### Tuning the maximum zone-centre phonon frequency without LO shift of MgCd2Se2S (Imm2) by biaxial strain in the (001) plane

The task is to find the biaxial strain in the (001) plane at which MgCd2Se2S (Imm2) has a maximum zone-centre phonon frequency without LO shift of 324 cm⁻¹, within 1 cm⁻¹. The runs use PBE in VASP 6.6.1. The set of possible settings is fixed. It consists of -3.6, -2.4, -1.2 and 0 %.

The first run is at 0 %. It gives 313 cm⁻¹. The first run used a setting at one end of the range. Its result was too low. Only settings on one side remain. The next run uses -2.4 % and gives 321 cm⁻¹. The last two runs define a straight line. It hits the target near -3.3 %. The run at -3.6 %, the nearest setting, gives 324 cm⁻¹. That meets the tolerance, and the search stops after three runs.

All runs are collected below. They appear in the order in which they were made.

| strain (%) | max. phonon at Γ, no LO shift (cm⁻¹) |
|---|---|
| 0 | 313 |
| -2.4 | 321 |
| -3.6 | 324 |